Tuning the mean nearest-neighbour distance of V2Se5 (I4/mmm) through the pressure

This page records a search for the pressure that gives V2Se5 (I4/mmm) a mean nearest-neighbour distance of 2.28 Å, within 0.01 Å. All runs were made with PET-OMat-S in UPET 0.3.1. The runs are restricted to 0, 2, 4 and 6 GPa.

The search is started at 0 GPa, where 2.34 Å results.
Because pressure usually brings the atoms closer together, a value that is too high indicates on which side the next setting should lie. The setting 4 GPa was taken and yielded 2.28 Å.
The target of 2.28 Å is reached within the tolerance. No further settings were tried.